**Exercise: the pressure that gives K2CuBiBr6 (Fm-3m) a chosen minimum direct gap**

Problem: for K2CuBiBr6 (Fm-3m), which pressure brings the minimum direct gap to 1.51 eV within 0.01 eV? Each trial is a WC calculation in ABINIT 10.8.3. The structures had been relaxed beforehand with a different method, PBE. The search is restricted to 0, 1, 2 and 4 GPa, since no other settings can be run.

A first run at 0 GPa yields 1.43 eV. The first run, at an end of the range, falls short, so the remaining candidates all lie on one side of it. The next, 2 GPa, yields 1.57 eV.

By a straight line through the last two runs, the target lies at about 1.1 GPa. Running 1 GPa, the closest available, yields 1.51 eV. Close enough to 1.51 eV, within the tolerance. Done.

The complete sequence of runs is given in the table that follows.

| pressure (GPa) | minimum direct gap (eV) |
|---|---|
| 0 | 1.43 |
| 2 | 1.57 |
| 1 | 1.51 |